Which of 15 crystals of three elements has a mean nearest-neighbour distance of 2.7932 Å within 0.0300 Å? Candidates are calculated one after the other with PET-OMat-S in UPET.

The following table lists the candidates with their mean atomic masses, which are known beforehand.

| candidate | mean atomic mass (u) |
|---|---|
| TiGeO3 (P4mm) | 33.7 |
| Sc4In3N7 (C2/m) | 44.5 |
| CeCoRu (Imma) | 100.0 |
| Fe5Co4Pd (P4/m) | 62.1 |
| TaNbPt6 (P4/mmm) | 180.5 |
| ScCrH2 (Pmmm) | 24.7 |
| Ag2Ir3Ru5 (Cmmm) | 129.8 |
| LaAlGe (P-6m2) | 79.5 |
| CoNi2Pt (R-3m) | 92.8 |
| ZrCoP2 (P4/nmm) | 53.0 |
| Al4CoCu (R-3m) | 38.4 |
| Ba4Si7Ge (C2) | 68.2 |
| TaV2N3 (I4/mmm) | 54.1 |
| HfV3O8 (C2/m) | 38.3 |
| Zr3NbSi4 (Pmmm) | 59.9 |

Among crystals of three elements, a higher mean atomic mass has mostly been found together with a larger mean nearest-neighbour distance in earlier results. This trend is used to select candidates.

For Ag2Ir3Ru5, the first candidate, the calculated mean nearest-neighbour distance is 2.6846 Å.

Since the value is below the target, TaNbPt6 is chosen next for its higher mean atomic mass of 180.5 u. It yields 2.8182 Å.

With this result the target of 2.7932 Å is met. This is the crystal sought.